For Mn6SiSnC2 (P4/mmm), the task is to tune the biaxial strain in the (001) plane until the volume per atom is 11.6 Å³ to within 0.1 Å³. The calculations were done with PET-OMat-S in UPET 0.3.1. Runs are limited to -1.2, 0, +1.2 and +2.4 %, and no other settings are available.

First run: 0 %, giving 11.1 Å³.

The value so far is too low. Since stretching a crystal usually gives it more volume, the next setting to try is +2.4 %, which gave 11.6 Å³.

That sits within the tolerance of the target, so no further runs are needed. Total: two runs.